Calculations with PET-OMat-S in UPET 0.3.1 were used to find the biaxial strain in the (0001) plane that brings the volume per atom of ZnCdTe2 (R3m) to 32.215 Å³ within 0.090 Å³. The computed settings are restricted to -2, -1, 0, +1 and +2 %.

At 0 %, the first calculation yields 32.891 Å³. Because stretching a crystal usually gives it more volume and the present value is too high, setting -1 % was taken next. It gave 32.434 Å³.

The last step went in the right direction but not far enough, so the next run was made further on, at -2 %. It gives 31.978 Å³. Between the adjacent settings -2 % and -1 % the result passes the target of 32.215 Å³, but at neither setting is it within the tolerance. The best available setting is -1 % (32.434 Å³). Interpolating linearly gives approximately -1.5 %.